The workflow calculates the volume per atom of 9 crystals of space group F-43m, one at a time. It stops when a result lies within 0.10 Å³ of 12.81 Å³. The calculations use PBEsol in Quantum ESPRESSO. Each candidate's mean atomic mass is available before the search starts. The values are as follows.

```
candidate   mean atomic mass (u)
InCoNiCu                   74.00
InNi2Au                   107.29
SrCaScIrO6                 46.09
ScTaZnRe                  119.37
FeCo4CuS8                  43.69
CsLaTiNbO6                 50.86
BaSrTiPbO6                 57.60
TiSi4GeN8                  24.64
SrCaScGeO6                 34.13
```

In earlier results for crystals of space group F-43m, the mean atomic mass and the volume per atom mostly rise together. Candidates with a higher mean atomic mass are therefore expected to have a larger volume per atom. This guides the choice.

The search begins with SrCaScGeO6, which gives a volume per atom of 11.93 Å³.

Since the value is too low, the next crystal needs a higher mean atomic mass. SrCaScIrO6 has a mean atomic mass of 46.09 u. Its calculated value is 12.38 Å³.

A straight line through the last two results puts the target at a mean atomic mass of about 57.52 u. Among the remaining candidates, BaSrTiPbO6 comes nearest, at 57.60 u. It gives 13.66 Å³.

The last two results define a straight line in mean atomic mass. This line meets the target near 49.96 u. CsLaTiNbO6 is nearest to that, at 50.86 u, and gives 12.86 Å³.

The target of 12.81 Å³ is met by this crystal. The search stops after four runs.